**Finding the strain along [0001] under uniaxial stress at which Mg2SiO4 (P-3m1) reaches a target minimum direct gap**

We look for the strain along [0001] under uniaxial stress at which Mg2SiO4 (P-3m1) has a minimum direct gap of 4.693 eV. A difference of 0.010 eV is allowed. The runs use PBE+D3(BJ) in SIESTA. The atomic positions and cells had been relaxed with PBEsol before these runs. Only a fixed set of settings can be used. These are -1, 0, +1 and +2 %.

Our first calculation is at +2 %. It yields 4.610 eV.

The first run already sat at an end of the range and came out too low. So the search can only move in one direction. We try +1 % next. It gives 4.689 eV.

That is within the tolerance, so the search stops here.